Which of 10 elemental crystals has an elastic constant C11 of 58.1 GPa, to within 7.0 GPa? To answer this, the elastic constant C11 is calculated for one candidate at a time, with PBEsol in GPAW. Earlier calculations give the mean nearest-neighbour distance for every candidate, as set out in the following table.

```
candidate	structure	mean nearest-neighbour distance (Å)
Ag	fcc	2.8659
Ti	hcp	2.8406
Tl	hcp	3.3674
Ti	P6/mmm	2.6694
Na	I4/mmm	3.6122
Mg	fcc	3.1743
Se	P3_221	2.4426
Cs	fcc	5.3709
Cd	I4/mmm	2.8921
Na	hcp	3.6828
```

Among elemental crystals, a larger mean nearest-neighbour distance has mostly gone together with a lower elastic constant C11 in earlier results, and this is used to choose among the candidates.

Starting with Ag, we obtain an elastic constant C11 of 145.6 GPa. The result is above the target. We therefore move to a larger mean nearest-neighbour distance and take Na (hcp) (3.6828 Å), which gives 12.9 GPa. Assuming a straight line through the last two results gives an estimated mean nearest-neighbour distance of 3.4045 Å. Of the candidates still open, Tl, with 3.3674 Å, is closest. It gives 39.6 GPa. From the last two results, a straight line suggests a mean nearest-neighbour distance of about 3.1489 Å. The remaining candidate closest to this is Mg (3.1743 Å), giving 46.7 GPa. That is too low, so the next candidate is a crystal with a smaller mean nearest-neighbour distance: Cd, whose mean nearest-neighbour distance is 2.8921 Å. It gives 57.4 GPa. This is the crystal that was sought, so the search stops after five runs.